The target is a density of 4.27 g/cm³, within 0.20 g/cm³, among 12 crystals that contain sodium. Calculations with PET-OMat-S in UPET were done for one candidate at a time.

The table below gives the mean atomic mass of every candidate, which was known beforehand.

| candidate | mean atomic mass (u) |
|---|---|
| Na2Ni3Pd3Ge4 (P6/mmm) | 69.3 |
| NaLaW2Se8 (I-4) | 96.8 |
| Na2H2NCl (Pm) | 16.2 |
| NaMgSb (P4/nmm) | 56.4 |
| RbNa3 (Fm-3m) | 38.6 |
| NaNO2 (Imm2) | 17.2 |
| Na6ZnSe3S (P6_3mc) | 42.9 |
| Na2SiO3 (Cmc2_1) | 20.3 |
| Na9Pb4 (Cmcm) | 79.7 |
| Na2LiH6 (P-62m) | 6.6 |
| NaZnAs (half-Heusler) | 54.4 |
| Na3SbSe3S (R3m) | 57.5 |

In earlier results for crystals that contain sodium, the mean atomic mass and the density mostly rise together, with a higher mean atomic mass going with a higher density, and this guided the choice.

For the first candidate, NaLaW2Se8, the density is 5.58 g/cm³. As this is too high, a crystal with a lower mean atomic mass was needed, and Na9Pb4, at 79.7 u, gives 4.33 g/cm³. Since this is within the tolerance, the search ended here with the crystal that was being looked for, having needed two runs.